The runs below search 12 crystals that contain tantalum for one whose formation energy is 0.245 eV/atom, allowing 0.040 eV/atom either way. Each run covers one candidate and uses PET-OMAD-S in UPET. The following table collects the mean nearest-neighbour distance of the candidates, as found in earlier calculations.

| candidate | structure | mean nearest-neighbour distance (Å) |
|---|---|---|
| ZrTaV4 | I2_12_12_1 | 2.6225 |
| Ta2Nb4C3 | C2/m | 2.1763 |
| Ta2Nb2AsP3 | C2 | 2.5202 |
| TaWB2 | R-3m | 2.2373 |
| TaNbRuW | F-43m | 2.7418 |
| Ta5Nb | Pmm2 | 2.6897 |
| TiTa2WSi4 | Pmm2 | 2.6123 |
| Ta5VC6 | P-3m1 | 2.1859 |
| TaMo3N4 | P-3m1 | 2.1553 |
| SrLi2Ta2S7 | I4/mmm | 2.4689 |
| TaWMoAs3 | P3m1 | 2.5522 |
| TaNb | Cmmm | 2.8355 |

The choice of candidates is guided by earlier results for crystals that contain tantalum. In these, a larger mean nearest-neighbour distance has mostly come with a higher formation energy. The first candidate is TaMo3N4, and its formation energy comes out as -0.745 eV/atom. That is below the target. The next candidate therefore has a larger mean nearest-neighbour distance: Ta5Nb, at 2.6897 Å, which gives 0.232 eV/atom. It matches the target of 0.245 eV/atom, so the search ends here.